The biaxial strain in the (10-10) plane is sought at which TiC (P6_3/mmc) has an in-plane stress of 5.874 GPa, within 0.600 GPa, using calculations with PET-OMat-S in UPET. Calculations are available only at -2, -1, +1 and +2 %.

Starting at +1 %, the result is 2.810 GPa. The result is too low, and because more stretching needs more tensile stress, the search moves to +2 %, where the value is 5.505 GPa. The search thus ends after two runs, the target of 5.874 GPa being met within the tolerance.